To find a Debye temperature of 400.89 K within 10.00 K among 15 crystals of 5 elements, candidates are calculated one at a time with PBEsol in the unnamed plane-wave code.

Earlier calculations give the following values of mean nearest-neighbour distance for the candidates.

| candidate | structure | mean nearest-neighbour distance (Å) |
|---|---|---|
| Zn3Al3Sb2AsSe3 | Cm | 2.47 |
| BeCu2SiSeS3 | Cm | 2.18 |
| Ba2SrCaAg4Bi4 | C2/m | 3.03 |
| Sr3ZrTiRuO9 | P3m1 | 2.12 |
| Li2AlInSeS3 | P1 | 2.34 |
| Sr3TaAl3Si2O14 | P321 | 1.81 |
| CdCu2SnSe3S | Cm | 2.37 |
| TiZnCuAgS4 | I-4 | 2.30 |
| SiGeSnPbO8 | Imm2 | 1.87 |
| CdCuAgSiS4 | I-4 | 2.26 |
| Al2Ga2GeSb2Te | C2 | 2.53 |
| Al2Ga3InAsN5 | P3 | 1.99 |
| NaCdAgSiS4 | I-4 | 2.30 |
| BaSrCu2S2F2 | P4mm | 2.43 |
| Y2ScCuAg2O6 | C2 | 2.01 |

The choice uses the trend found earlier for crystals of 5 elements: a larger mean nearest-neighbour distance mostly comes with a lower Debye temperature.

The search begins with Zn3Al3Sb2AsSe3, with a Debye temperature of 288.18 K. The value falls short of the target, so BeCu2SiSeS3, with a smaller mean nearest-neighbour distance of 2.18 Å, comes next and gives 406.59 K. This crystal matches the target of 400.89 K within tolerance and is the one sought, found after two runs.